### The band gap of AlN (zinc blende) as a function of biaxial strain in the (111) plane

The aim is to find the biaxial strain in the (111) plane that brings the band gap of AlN (zinc blende) to 3.14 eV, within 0.01 eV. Each run is a PBEsol calculation in VASP. For reference, the available settings are 0, +0.75, +1.5 and +2.25 %, and no others.

At 0 %, the first calculation yields 3.18 eV. A value above the target at the outermost setting leaves settings on one side only. The next, +1.5 %, yields 3.06 eV.

A linear estimate from the last two runs puts the target near +0.50 %. The closest setting that can be used is +0.75 %, and it gives 3.12 eV. Neither 0 % nor +0.75 % gives a result within the tolerance, although the target of 3.14 eV lies between them and they are neighbours. The closer of the two is +0.75 %, at 3.12 eV. Linear interpolation puts the target at about +0.50 %.